# Finding a target lattice parameter a for Hf3W3Sb2 (R32) by varying the share of Sb replaced by Bi

Using PET-OMAD-S in UPET 0.3.1, we calculate the lattice parameter a of Hf3W3Sb2 (R32) at several settings of the share of Sb replaced by Bi, looking for the one that gives 7.4464 Å within 0.0050 Å. Runs are available at 0, 25, 50, 75 and 100 % and at no other settings.

A first calculation at 75 % yields 7.5279 Å. The value is above the target, but a single run does not show the direction. A second run at 50 % gives 7.4992 Å. The straight line through our last two points crosses the target near 4 %. Running at 0 %, the closest setting, gives 7.4468 Å. This is within the tolerance of the target, so the search ends here after three runs.